We search among 11 sheets that contain selenium for one with a minimum direct gap of 1.63 eV within 0.05 eV, computing one candidate after the other with LDA in GPAW. For each candidate, the table gives the mean nearest-neighbour distance known from earlier calculations.

```
candidate                           form  mean nearest-neighbour distance (Å)
In2SeS               parallel, S over Se                               2.5520
AlSe                        single layer                               2.4304
GaSe             turned 180°, Se over Se                               2.4284
SnBiSbSe4                   single layer                               2.8461
Sn2TeSe                     single layer                               2.7698
ZrHfSeS3                    single layer                               2.5317
WSe2                            5 layers                               2.5076
WSeS              turned 180°, S over Se                               2.4262
ScSnBiSe4                   single layer                               2.7725
Bi2Te2Se         turned 180°, Te over Te                               3.0122
InSe       turned 180°, Se over a hollow                               2.6136
```

We let earlier results guide the choice: for sheets that contain selenium, the minimum direct gap is mostly smaller where the mean nearest-neighbour distance is larger.

In2SeS comes first. Its minimum direct gap is 1.41 eV.

We need a smaller mean nearest-neighbour distance and take WSe2, with 2.5076 Å. It returns 1.46 eV.

Too low, so we turn to a smaller mean nearest-neighbour distance and pick AlSe (2.4304 Å). The result is 2.59 eV.

The results so far and the search rule put the mean nearest-neighbour distance of the wanted crystal between 2.4304 Å and 2.5076 Å. No untried candidate falls in that range, so the search ends without a match. The closest result belongs to WSe2, with 1.46 eV.